### Tuning the in-plane stress of SiSn3O8 (R-3) by biaxial strain in the (0001) plane

This entry determines, by optB88-vdW calculations in SIESTA, the biaxial strain in the (0001) plane at which SiSn3O8 (R-3) attains an in-plane stress of -4.9 GPa within 0.5 GPa. The available settings are limited to -1, -0.5, +0.5 and +1 %. No other settings can be run.

The first run, at +0.5 %, gives 2.3 GPa. The value so far is too high. Since more stretching needs more tensile stress, I move to -1 %, which gives -5.0 GPa. The result falls inside the tolerance, and I stop the search at this point. Exactly -4.9 GPa would, by interpolation between the runs, lie at about -0.979 %.